Setting the share of Pt replaced by Au to reach a wanted volume per atom for Pt (fcc)

We want the share of Pt replaced by Au that brings the volume per atom of Pt (fcc) to 15.38 Å³, with a tolerance of 0.05 Å³. To find it, we run calculations with r2SCAN in the unnamed code at several settings. Keep in mind that results can be obtained for 0, 12.5, 50, 75 and 100 % only, so those are the settings we can check.

We start at 75 %. The result is 16.91 Å³. We are above the target and need a second point to find the direction. At 50 %, the result is 16.32 Å³. A linear estimate from the last two runs puts the target at roughly 10 %. The nearest setting we can use is 12.5 %, which gives 15.53 Å³. The last two runs define a straight line that meets the target at around 5 %. At 0 %, the closest setting, we get 15.29 Å³. Here the search runs out of settings. Between the neighbours 0 % and 12.5 % the result passes through 15.38 Å³, but neither lands within the tolerance. We report 0 % as the closest, with 15.29 Å³, and note that a straight line between the two results meets the target at about 5 %.